Exercise: at which pressure does the lattice parameter c of Zr2Al2O7 (C2/m) reach 5.12 Å, within 0.01 Å? We answer this with calculations using r2SCAN in VASP. The allowed settings are 0, 4, 8 and 12 GPa. We cannot run a calculation at any other setting.

At 0 GPa, the first calculation gives 5.23 Å.

The value so far is too high. We know that pressure usually shortens the lattice parameters. So the next setting is 4 GPa, on the side this points to. It gives 5.12 Å. This is within the tolerance, so the search ends.